Choosing from crystals of four elements by band gap

I looked for a crystal among 14 crystals of four elements with a band gap of 7.19 eV within 0.20 eV, calculating one candidate at a time with PBE0@PBE in GPAW. The structures used here were relaxed beforehand with PBE.

The candidates and their known mean atomic masses are as follows.

```
candidate     structure  mean atomic mass (u)
LaLuAl2O6          Pmma                 46.38
GeSnTeS             R3m                 87.75
Cs2Au2Br3Cl3       Fmm2                100.58
Li3Zn2SbO6         C2/m                 30.78
NaTa2HO6             R3                 48.19
Cd2SeSO8             Pm                 38.65
BaMgC2O6           R-3c                 28.17
AlInSbP            Pmm2                 73.63
BaZn3Pb2O6           C2                 70.32
AlGaInP3             Cm                 50.74
BaSrZr2O6          Amm2                 50.34
LuAlGaN3           Imm2                 52.28
Zn3CdTeSe3         Pmm2                 84.13
BaSrHf2O6          Pmm2                 67.79
```

Earlier results for crystals of four elements point to a rule that holds for most of them: a higher mean atomic mass goes with a smaller band gap. The candidates were picked on that basis.

Li3Zn2SbO6 comes first. The calculation gives 5.01 eV. The value is too low, so a lower mean atomic mass is needed. BaMgC2O6, at 28.17 u, gives 7.32 eV. This is the crystal I was looking for, so the search ends here.